The question was which of these 8 films that contain rubidium reaches an ionisation energy of 3.0 eV, give or take 0.1 eV. I worked through them one by one with r2SCAN in GPAW 26.7.0. The crystal structures I started from were relaxed with PBE.

For each candidate, the band gap is known from calculations done before:

| candidate | crystal structure | film | band gap (eV) |
|---|---|---|---|
| CsRbS(111) | – | 9 Å, Cs at the surface | 1.967 |
| RbAlF4(100) | P4/mbm | 5.2 Å | 6.709 |
| RbKH2(11-20) | R-3m | 8.3 Å | 2.948 |
| Rb2S(111) | – | 9 Å, Rb at the surface | 2.165 |
| RbNaS(111) | – | 9 Å, Na at the surface | 2.087 |
| Rb5H4Cl(001) | I4/mmm | 9.3 Å | 3.126 |
| Rb3Bi(0001) | P6_3/mmc | 17.4 Å | 0.281 |
| RbKS(111) | – | 9 Å, K at the surface | 2.334 |

The choice was guided by earlier results on films that contain rubidium: those with a larger band gap mostly also have a higher ionisation energy. For RbKH2(11-20), my first calculation, I got 3.5 eV. Too high. Next I took RbKS(111), whose band gap is smaller (2.334 eV), and got 3.4 eV. The result exceeded the target, and a candidate with a smaller band gap was chosen, CsRbS(111) at 1.967 eV. This gave 2.5 eV. Too low. Next I took Rb2S(111), whose band gap is larger (2.165 eV), and got 3.0 eV. So this is the crystal I was looking for, and I stopped after four runs.